# Finding a suitable effective hole mass among crystals that contain hydrogen

The question addressed here is which of 11 crystals that contain hydrogen reaches an effective hole mass of 2.225 mₑ, allowing a deviation of 0.070 mₑ. Candidates were calculated singly with r2SCAN in VASP 6.6.1. Earlier calculations provide the band gap for every candidate, as given in the following table.

\begin{tabular}{lrr}
\hline
candidate & structure & band gap (eV) \\
\hline
LiHF2 & R-3m & 9.242 \\
BaAsH & R3m & 0.958 \\
Na2InH4BrO4 & P4/nmm & 3.930 \\
PbP2H5CI3 & Amm2 & 1.093 \\
Sr4H7F & P-43m & 1.903 \\
BaHI & P4/nmm & 3.176 \\
RbNaH2 & P4/mmm & 2.514 \\
CsCaH3 & cubic perovskite & 3.633 \\
LaYH2O4 & Pm & 4.428 \\
IrHS2 & R3m & 1.623 \\
BaCaLi2H6 & Fm-3m & 2.442 \\
\hline
\end{tabular}

For crystals that contain hydrogen, earlier results indicate that the effective hole mass is mostly larger where the band gap is larger. The choice of candidates follows this tendency. For CsCaH3, the first candidate, the calculated effective hole mass is 0.935 mₑ. To raise the result, a candidate with a larger band gap is needed. LaYH2O4, at 4.428 eV, gives 2.199 mₑ. The result falls within the tolerance, so this crystal is the one that was looked for, and the search ends after two runs.